Target maximum zone-centre phonon frequency without LO shift: candidates from crystals of three elements

Aim: find among 14 crystals of three elements one whose maximum zone-centre phonon frequency without LO shift is 317 cm⁻¹, within 20 cm⁻¹. Candidates are run one by one with SevenNet-0 in SevenNet. Values of bulk modulus already calculated for the candidates:

| candidate | structure | bulk modulus (GPa) |
|---|---|---|
| Al2B3Sb5 | Imm2 | 78.0 |
| Zn2PbO4 | Cmmm | 123.3 |
| TaRuO4 | Pmn2_1 | 206.9 |
| Mg5HgO6 | C2/m | 149.7 |
| VWN2 | P-3m1 | 373.6 |
| NaBiO2 | R-3m | 61.0 |
| VW2N3 | P-6m2 | 324.8 |
| Zn5Te3Se2 | Cm | 47.3 |
| HfNiMo | Imma | 176.0 |
| Cr3MoO8 | Cmmm | 163.9 |
| Zr3NiSi4 | Pm | 140.5 |
| Ti2WSi2 | P4/mbm | 172.0 |
| BeNiPt2 | P4/mmm | 247.4 |
| Ge3SnSe4 | Cmmm | 59.8 |

Previous results suggest that, for crystals of three elements, the maximum zone-centre phonon frequency without LO shift is mostly higher where the bulk modulus is higher. Candidates are picked with this in mind.

The calculation for HfNiMo, the first candidate, gives 274 cm⁻¹. Since that is too low, BeNiPt2 is run next for its higher bulk modulus (247.4 GPa). It gives 312 cm⁻¹. This crystal meets the target of 317 cm⁻¹, so no further candidates need checking.